At which biaxial strain in the (0001) plane does the band gap of Mg2Cd3Te5 (R3m) reach 1.681 eV, within 0.020 eV? I answer this with LAK calculations in VASP. The geometries come from an earlier relaxation with r2SCAN. Runs are available at 0, +0.8, +1.6 and +2.4 % and at no other settings.

Starting at 0 %, I get 1.773 eV. My first run used the setting at one end of the range, and its result came out too high. That leaves only settings on one side, so I ran +0.8 % next, which gives 1.755 eV. That moved toward the target without reaching it. The next run is further on, at +2.4 %, and gives 1.641 eV. The linear estimate from the last two runs is about +1.84 %. I run the closest setting, +1.6 %, and get 1.730 eV. Outcome: no suitable setting. +1.6 % and +2.4 % are neighbouring settings whose results enclose 1.681 eV, but each misses the tolerance. Best of the two is +2.4 % (1.641 eV). By linear interpolation the target would be met at about +2.04 %.